The aim is to find which of 9 crystals that contain ruthenium has a longitudinal speed of sound of 5.90 km/s, within 0.09 km/s. The longitudinal speed of sound is calculated for one candidate at a time with PET-OMat-S in UPET.

Each candidate is listed below with its known mean atomic mass.

```
candidate,mean atomic mass (u)
La2Al3Ru (R-3m),76.6
FeRuSi4 (Pmma),44.9
TiNbRu2O8 (Cmmm),39.2
Co3Ni2IrRu2 (Pmmm),86.1
RuW (P4/mmm),142.5
Co3Ru (Cu3Au type),69.5
Al5Ni2PtRu2 (P4/mmm),65.0
NiRuGe2 (Pmc2_1),76.3
Co3RuSi3Ge (R3),54.3
```

For crystals that contain ruthenium, earlier results indicate that the longitudinal speed of sound is mostly lower when the mean atomic mass is higher. This rule guided the next choice.

1. The first calculation is for NiRuGe2 and gives 5.39 km/s.
2. Too low a value calls for a lower mean atomic mass. The next candidate, Co3RuSi3Ge with 54.3 u, gives 6.51 km/s.
3. A straight line through the last two results puts the target at a mean atomic mass of about 66.3 u. Of the crystals left, Al5Ni2PtRu2 comes nearest, at 65.0 u, and gives 5.89 km/s.

This crystal is therefore the one that was looked for.